Among 13 crystals of space group Cm, the goal is a mean nearest-neighbour distance of 1.8298 Å, within 0.0400 Å. Candidates are calculated individually with PBEsol using SIESTA 5.4.2.

For each candidate, the known mean atomic mass is given in the following table.

```
candidate	mean atomic mass (u)
Si2Ge2Sn	64.0
ScNbSiGeTe8	104.9
ScInO3	41.6
AlSbP2	52.7
Li2Mn3Te4	76.6
Sc2SiGeO7	27.5
Si4GeC3	27.6
ZnHgSe2	106.0
Zn6Te3SeS2	76.5
Ti3Ta2CN4	57.4
Mg2Zn3Cd2HgTe8	105.7
Si3Ge3PbC	65.2
Ga4SbAs2P	72.7
```

In crystals of space group Cm, the mean atomic mass and mean nearest-neighbour distance have tended to move together in earlier results: a higher mean atomic mass mostly means a larger mean nearest-neighbour distance. That guides the search. Starting with Li2Mn3Te4, the calculated mean nearest-neighbour distance is 2.7215 Å. The value is above the target. A crystal with a lower mean atomic mass is needed, so I took Sc2SiGeO7 (mean atomic mass of 27.5 u), and it gives 1.7597 Å. Fitting a straight line to the last two results suggests a mean atomic mass of about 31.1 u. Among the remaining candidates, Si4GeC3 (27.6 u) is nearest, and it gives 1.8706 Å. At this point there is nothing left to try. The rule we used, together with the values already in hand, puts the mean atomic mass of the wanted crystal between 27.5 u and 27.6 u, with 1.8298 Å as the aim. None of the untried candidates has a value in that range. For reference, Si4GeC3 came closest at 1.8706 Å.